The question was which of 15 films with (10-10) faces had an electron affinity of 3.945 eV, within 0.090 eV. The electron affinity was calculated for one candidate at a time with HSE06 in VASP. Structural relaxation had been done beforehand with PBE.

Below, each candidate is listed with its band gap, taken from earlier calculations.

| candidate | crystal structure | film | band gap (eV) |
|---|---|---|---|
| PbSnS2(10-10) | R-3m | 7.3 Å | 1.3 |
| LaCl3(10-10) | P6_3/m | 13.2 Å | 5.7 |
| CuI(10-10) | wurtzite | 14.9 Å | 2.8 |
| ZnSe(10-10) | wurtzite | 10.5 Å | 2.7 |
| ScAl3O6(10-10) | P-3m1 | 5.4 Å | 4.6 |
| InSb(10-10) | wurtzite | 16.1 Å | 0.8 |
| ZnO(10-10) | wurtzite | 11.4 Å | 2.4 |
| MgTe(10-10) | – | 7 Å, Te at the surface | 2.2 |
| AgHF2(10-10) | R-3m | 8.9 Å | 2.7 |
| InN(10-10) | wurtzite | 9.3 Å | 1.0 |
| Pb4SeS3(10-10) | R-3m | 6.2 Å | 0.8 |
| HfSiO4(10-10) | P6_3mc | 5.1 Å | 6.1 |
| HgS(10-10) | wurtzite | 14.7 Å | 1.0 |
| Sc2AlN3(10-10) | – | 8 Å, Sc at the surface | 1.6 |
| MgO(10-10) | P6_3/mmc | 15.2 Å | 4.5 |

The choice of candidates followed earlier results for films with (10-10) faces, in which a larger band gap mostly came with a smaller electron affinity.

ZnSe(10-10) was calculated first. Its electron affinity was 3.618 eV.

To raise the value, MgTe(10-10) was calculated next, its band gap being 2.2 eV and thus smaller. The result was 3.926 eV.

This crystal matched the target of 3.945 eV, and the search was ended after two runs.